### Distance to the site's neighbours of HfSiO4 (Cmmm) as a function of share of O replaced by Cl

For HfSiO4 (Cmmm), which share of O replaced by Cl gives a distance to the site's neighbours of 2.3968 Å? Within 0.0090 Å is close enough. Calculations with PW91 in SIESTA 5.4.2 will tell. The available settings are 0, 6.25, 12.5 and 25 %. No others can be run.

The first run is at 12.5 %. It gives 2.4156 Å. That is too high. One run cannot show which way to go, so we try a second setting, at 6.25 %. It gives 2.3937 Å. The result falls within the tolerance. No further runs are needed.